Our aim was to tune the pressure until the lattice parameter c of ZrMo3N4 (P-3m1) came within 0.0040 Å of 11.5454 Å. All runs were done in UPET with PET-OMat-S. The runs were limited to 0, 3, 6, 9 and 12 GPa, so no other settings were available to us.

At 0 GPa, the result is 11.6099 Å. So far the value is too high. We know that pressure usually shortens the lattice parameters, so the next step was 3 GPa, which gave 11.5883 Å. From a straight line through the last two runs we expect the target at about 9.0 GPa. The nearest setting is 9 GPa, giving 11.5459 Å. This meets the target of 11.5454 Å within the tolerance, which ends the search.

All of the runs described so far are summarised in the table below, in the order in which they were made.

| pressure (GPa) | c (Å) |
|---|---|
| 0 | 11.6099 |
| 3 | 11.5883 |
| 9 | 11.5459 |